Among 11 crystals that contain carbon, one with a Young's modulus of 381.28 GPa (tolerance 10.00 GPa) is sought. Each candidate is calculated in turn at the PET-OMAD-S level in UPET. Values of formation energy for each candidate, from earlier calculations, are listed below.

```
candidate,formation energy (eV/atom)
Si8GeC (Imm2),0.150
Zr3HfC2N2 (Cm),-1.526
CsLuScAsC (P4mm),-0.382
HfNbC2 (P4/nmm),-0.841
TiW2CN2 (Amm2),-0.613
Ta3NbC4 (Pmmm),-0.676
HfInC2 (P2/m),0.356
Ta2V2CN (P3m1),-0.768
Zr3TiC4 (Pm-3m),-0.867
GeSn6C5 (Pmm2),0.724
SiGePbC (R3m),0.596
```

In earlier results for crystals that contain carbon, formation energy and Young's modulus mostly change in opposite directions. Candidates are chosen accordingly.

For SiGePbC, the first candidate, the calculated Young's modulus is 101.78 GPa.

Below target. Next is Ta2V2CN, with a lower formation energy (−0.768 eV/atom). Result: 243.97 GPa.

Too low. Moving to a lower formation energy, the next run is Zr3HfC2N2 (formation energy −1.526 eV/atom), with a result of 378.80 GPa.

The result matches the target, which identifies this crystal as the one sought and ends the search.